Among 8 films with (110) faces, a crystal with an ionisation energy of 5.756 eV, within 0.100 eV, is sought. Each ionisation energy comes from a PBEsol calculation in Quantum ESPRESSO 7.5, done one candidate after another. The table below lists the mean nearest-neighbour distance of each candidate, taken from earlier calculations.

| candidate | crystal structure | film | mean nearest-neighbour distance (Å) |
|---|---|---|---|
| SrCaPBr(110) | P4/mmm | 6.1 Å | 2.92 |
| Sc2AlGaN4(110) | P4/mmm | 6.5 Å | 2.07 |
| Zn2SO(110) | P4/mmm | 4.7 Å | 2.14 |
| CdO(110) | zinc blende | 9.0 Å | 2.14 |
| GaP(110) | zinc blende | 11.6 Å | 2.34 |
| NaCl(110) | rock salt | 9.9 Å | 2.74 |
| MgV2O6(110) | C2/m | 6.5 Å | 1.71 |
| HfSiO4(110) | I4_1/amd | 4.6 Å | 1.73 |

In earlier results for films with (110) faces, crystals with a larger mean nearest-neighbour distance mostly show a lower ionisation energy, and the candidates are chosen accordingly.

For the first candidate, MgV2O6(110), the result is 7.499 eV. Since the result is too high, Zn2SO(110) is chosen for its larger mean nearest-neighbour distance (2.14 Å). It gives 5.810 eV. That value lies within the tolerance, and the search among crystals ends here after two runs.